Selecting from crystals of 5 elements by band gap

Among 9 crystals of 5 elements, we seek a band gap of 1.4 eV, allowing a deviation of 0.1 eV. Calculations with PBEsol in the unnamed plane-wave code proceed one candidate at a time. The table below gives the known mean atomic mass of each candidate.

| candidate | mean atomic mass (u) |
|---|---|
| BaZnBO3F (P-6) | 40.1 |
| AlGaInBAs4 (Cm) | 65.3 |
| KCaHfBiO6 (R3m) | 56.3 |
| KCaInWO6 (F-43m) | 47.4 |
| KCaInWO6 (Imm2) | 47.4 |
| KPH2SO3 (Cm) | 19.0 |
| Zn2Be7CdSe5O5 (P1) | 39.1 |
| MgZnBe5CdTe8 (Cm) | 79.2 |
| AlGaInBAs4 (P1) | 65.3 |

The choice of the next candidate follows a trend seen in earlier results for crystals of 5 elements: a higher mean atomic mass mostly comes with a smaller band gap.

We begin with AlGaInBAs4 (Cm), which gives 0.1 eV. Too low a value calls for a lower mean atomic mass. With 47.4 u, KCaInWO6 (F-43m) fits, and its calculation yields 3.1 eV. A straight line through the last two results puts the target at a mean atomic mass of about 57.5 u. Among the remaining candidates, KCaHfBiO6 comes nearest (56.3 u), and it gives 1.5 eV. This crystal matches the target 1.4 eV and ends the search after three runs.